An electron affinity of 3.60 eV, within 0.10 eV, is sought among 17 films with (010) faces, calculating the candidates one by one with HSE06@PBE in GPAW. All structures used here had previously been relaxed with PBE.

The band gap of each candidate, known from earlier calculations, is listed below.

| candidate | crystal structure | film | band gap (eV) |
|---|---|---|---|
| Al4As3P(010) | Cm | 4.0 Å | 2.73 |
| TaNbO5(010) | P2_1/m | 9.6 Å | 4.08 |
| Si2Ge(010) | Imm2 | 5.9 Å, H-capped | 2.17 |
| Ag2O3(010) | Fdd2 | 13.0 Å | 1.19 |
| Ga3AlN4(010) | Cm | 6.4 Å | 3.19 |
| MgSiSb2(010) | Pna2_1 | 9.0 Å | 1.31 |
| ZnCd3Te2Se2(010) | Cm | 4.4 Å | 2.72 |
| AlBN2(010) | Cm | 4.0 Å | 2.46 |
| Ge3TeSeS(010) | Cm | 8.0 Å | 1.15 |
| GaAlSb2(010) | Cm | 6.6 Å | 0.58 |
| AlGa4P5(010) | Imm2 | 9.7 Å | 1.66 |
| AlGa5As6(010) | Cm | 18.3 Å | 1.42 |
| ZnCdHgTe3(010) | Cm | 6.9 Å | 1.90 |
| ZrHf3O8(010) | Immm | 10.3 Å | 4.55 |
| Al2SbP(010) | Cm | 10.4 Å | 1.34 |
| GeSnO4(010) | Cmmm | 13.3 Å | 2.29 |
| Zn2CdSe2S(010) | Cm | 8.1 Å | 2.67 |

The choice is guided by earlier results for films with (010) faces, in which the electron affinity is mostly smaller where the band gap is larger.

The search starts with GeSnO4(010), which gives 6.52 eV. Since the result is too high, ZrHf3O8(010) is taken next, with its larger band gap of 4.55 eV. It gives 3.66 eV. This crystal matches the target, and the search ends here.